Using PBE in CP2K, I went through 8 crystals of space group Cc one at a time to find one with a formation energy of -2.076 eV/atom, allowing 0.050 eV/atom. The table below gives the known mean atomic mass of each candidate.

```
candidate    mean atomic mass (u)
Al3As2P                     43.63
NbBiO5                      54.55
PdPt3Si2Ge2                111.64
Li2CrO3                     18.98
In2PbO4                     71.55
NbAsO5                      35.40
NbSbO5                      42.09
YInTe3                     117.31
```

I relied on a trend seen in earlier results for crystals of space group Cc: a higher mean atomic mass mostly came with a higher formation energy.

The first candidate was NbSbO5, and its formation energy came out as -1.784 eV/atom. Too high, so I moved to a lower mean atomic mass and tried Li2CrO3, whose mean atomic mass is 18.98 u. The result was -2.056 eV/atom. That was within the tolerance of the target, so this crystal was the one I was looking for.